Finding the share of Se replaced by S at which BeSe (zinc blende) reaches a chosen volume per atom

The task is to find the share of Se replaced by S at which BeSe (zinc blende) has a volume per atom of 15.4 Å³, to within 0.2 Å³, using calculations with BLYP in VASP 6.6.1. You are limited to the settings 0, 25, 50, 75 and 100 %, and no runs can be made at values in between.

The first calculation, at 25 %, yields 17.2 Å³. Because the result is too high and a single run says nothing about the direction, we add a run at 50 %. The result is 16.4 Å³. A linear estimate from the last two runs puts the target at roughly 81 %. The nearest setting available is 75 %, which gives 15.7 Å³. The last step went in the right direction but not far enough, so we go on to 100 %, which gives 14.9 Å³. No available setting meets the target of 15.4 Å³. It lies between the results for the neighbouring settings 75 % and 100 %, yet both miss it by more than the tolerance allows. Of these, 75 % comes closest with 15.7 Å³, while linear interpolation between them places the target at roughly 84 %.

For reference, all of these runs are collected in the following table in the order they were made.

```
share replaced (%)  volume per atom (Å³)
25                                  17.2
50                                  16.4
75                                  15.7
100                                 14.9
```